The question is at which pressure the product of resistivity and mean free path of HfN (rock salt) reaches 6.590 ×10⁻¹⁶ Ω m², within 0.005 ×10⁻¹⁶ Ω m². Calculations with PBE in VASP 6.6.1 answer it. Calculations are available only at 0, 1.5, 3 and 6 GPa, so the answer must be chosen from these settings.

The first run, at 0 GPa, gives 6.613 ×10⁻¹⁶ Ω m². A value above the target at the extreme first setting leaves only the settings on one side. Of these, 3 GPa comes next and yields 6.564 ×10⁻¹⁶ Ω m². From a linear estimate based on the last two runs, the target should lie near 1.4 GPa. The run at 1.5 GPa, the nearest available setting, gives 6.587 ×10⁻¹⁶ Ω m². The result is within the tolerance, which ends the search after three runs.